The aim was to find the strain along [1-100] under uniaxial stress for which SrCd2As2 (P-3m1) has a density of 6.048 g/cm³, to a tolerance of 0.006 g/cm³. Calculations were carried out with PBEsol in VASP. Runs are available at 0, +1, +2 and +3 % and at no other settings.

The first run was performed at +2 % and gave 6.063 g/cm³. The current result was too high, and given that stretching a crystal usually lowers its density, the appropriate next setting was +3 %. This run returned 6.032 g/cm³. Although the target of 6.048 g/cm³ is bracketed by the results for +2 % and +3 %, two neighbouring settings, neither lies within the tolerance, so the search stops without a match. The closest result is 6.063 g/cm³, obtained with +2 %. Interpolating linearly, the target would be reached at roughly +2.5 %.